The question is which of these 8 crystals of space group P2_1/m has a band gap of 2.9 eV, within 0.1 eV. The band gap is calculated with PW91 in GPAW 26.7.0, one candidate at a time. All geometries come from an earlier relaxation with PBE.

Here is the mean atomic mass for all candidates, which was known beforehand.

| candidate | mean atomic mass (u) |
|---|---|
| ZrTiO4 | 33.8 |
| ZrTiSe4 | 75.8 |
| ZrTiS4 | 44.6 |
| NbMoAs2 | 84.7 |
| NiPtSiGe | 88.6 |
| CoNiSiGe | 54.6 |
| GeSn2Te2Se | 107.4 |
| NaHO | 13.3 |

For crystals of space group P2_1/m, earlier results link a higher mean atomic mass to a smaller band gap in most cases. This is used to pick the next candidate.

1. First up is ZrTiSe4. Its band gap comes out at 0.3 eV.
2. The result is below the target, so I moved to a crystal with a lower mean atomic mass, namely NaHO at 13.3 u. It gives 2.9 eV.

That matches the target within the tolerance, so the search stops with this crystal.